# Finding a crystal of the right formation energy among crystals that contain hafnium

The task is to find which of 13 crystals that contain hafnium has a formation energy of -1.8423 eV/atom, within 0.1000 eV/atom. The formation energy is calculated for one candidate at a time, with SevenNet-l3i5 in SevenNet. The following list gives the known mean atomic mass for all candidates.

```
candidate       structure  mean atomic mass (u)
SrHf2SnO6            Amm2                 65.93
Hf2Ag              I4/mmm                154.95
ZrHf3N4              R-3m                 85.34
BaSrHf2O6          Pmc2_1                 67.79
HfTi2Pb3O9         P4/mmm                 69.32
HfMoCN             P4/mmm                 75.11
Sr2HfTiO6          P4/mmm                 49.76
HfAl2CN2           I4/mmm                 45.41
Hf3Si3N8               R3                 52.27
Hf2NiPt5Si8            Pm                100.98
Zr3HfS8                P1                 59.05
HfCoSb       half-Heusler                119.73
HfTeO5               Pnma                 55.16
```

Within crystals that contain hafnium, those with a higher mean atomic mass have in earlier results mostly shown a higher formation energy, so the mean atomic mass serves as a guide when choosing among the candidates.

The first candidate is Hf2Ag, whose formation energy comes out at -0.1239 eV/atom. Since the result is above the target, we turn to a crystal with a lower mean atomic mass, namely HfCoSb (119.73 u). It gives 0.2400 eV/atom. The result for HfCoSb does not follow the expected trend and lies further from the target. So the mean atomic mass is not all that counts, and the search goes on. Since the result is above the target, we turn to a crystal with a lower mean atomic mass, namely SrHf2SnO6 (65.93 u). It gives -2.9352 eV/atom. Drawing a straight line through the last two results, we expect the target near a mean atomic mass of 84.45 u. The closest remaining candidate is ZrHf3N4 (85.34 u), which yields -1.7797 eV/atom. This is the crystal we were looking for, so the search ends here after four runs.